# Finding the biaxial strain in the (100) plane at which W3MoTe4Se4 (Cm) reaches a given density

In this exercise, the biaxial strain in the (100) plane is varied until the density of W3MoTe4Se4 (Cm) equals 9.07 g/cm³ within 0.02 g/cm³. The values are calculated with PBE+D3(BJ) using GPAW. Runs may be carried out at -0.8, 0, +0.8 and +1.6 %, and at no other settings.

At 0 %, the initial run gives 9.29 g/cm³. As the value found so far is too high and stretching a crystal usually lowers its density, the search continues with +0.8 %. The result at this setting is 9.18 g/cm³.

A straight line through the last two runs reaches the target at about +1.60 %. The nearest available setting is +1.6 %, which gives 9.06 g/cm³. The result therefore meets the target within the tolerance. In total, three runs were needed.